Among 11 crystals of three elements, a crystal with an effective hole mass of 1.773 mₑ, within 0.070 mₑ, is sought. Each candidate is calculated in turn with r2SCAN using VASP.

The band gap of each candidate is known from earlier calculations and is listed below.

\begin{tabular}{lr}
\hline
candidate & band gap (eV) \\
\hline
YSc2N3 (P2\_1/m) & 0.4 \\
Zn4HgTe5 (I-4) & 1.3 \\
Ca3V2O8 (C2/m) & 3.9 \\
Ga2In3As5 (C2) & 0.3 \\
TiGeO4 (P-42\_1m) & 2.0 \\
RbKS (P4/nmm) & 2.7 \\
GaInO3 (R-3) & 2.4 \\
ZrAl2O5 (Cmcm) & 5.3 \\
CaZn2O3 (I4/mmm) & 1.7 \\
SrAg2O2 (I4\_1/amd) & 1.8 \\
In5As2P3 (R3m) & 0.5 \\
\hline
\end{tabular}

The choice of candidates follows a trend seen in earlier results for crystals of three elements, where a larger band gap mostly goes with a larger effective hole mass.

The search starts with TiGeO4, which gives 1.636 mₑ.

The value lies below the target, so GaInO3, whose band gap is larger at 2.4 eV, is calculated next. It gives 1.778 mₑ.

This crystal therefore meets the criterion, and the search stops after two runs.